A search over biaxial strain in the (001) plane for a given band gap in Cu7AgO4 (C2/m)

We want to find the biaxial strain in the (001) plane at which Cu7AgO4 (C2/m) has a band gap of 0.466 eV, within 0.004 eV. The runs are done with PBEsol, using Quantum ESPRESSO. The calculations are limited to a fixed set of settings, namely 0, +1.5, +3 and +4.5 %, and no values in between are available.

A first run at 0 % yields 0.552 eV. With the first run at one end of the range and its value too high, there is only one direction left to search. +3 % comes next and yields 0.501 eV. From a linear estimate based on the last two runs, the target should lie near +5.1 %. The run at +4.5 %, as close as the settings allow, gives 0.468 eV. That lies within the tolerance of the target, so the search ends here.

It helps to have the runs side by side, so here they are in the order in which they were performed.

| strain (%) | band gap (eV) |
|---|---|
| 0 | 0.552 |
| 3 | 0.501 |
| 4.5 | 0.468 |